## Finding the pressure that gives HC4NCl (P-1) a set minimum direct gap

We calculate the minimum direct gap of HC4NCl (P-1) with DSH in VASP at several values of the pressure until it equals 2.850 eV within 0.030 eV. Each structure was first relaxed with HSE06+D3. Only the settings 0, 2, 4 and 6 GPa are available for runs.

A first run at 2 GPa yields 2.965 eV. Too high, and one run shows no direction, so a second run follows at 0 GPa: 3.181 eV. The last two runs, joined by a straight line, point to about 3.1 GPa. At 4 GPa, the closest available, the result is 2.846 eV. This matches 2.850 eV within the tolerance. The search ends after three runs.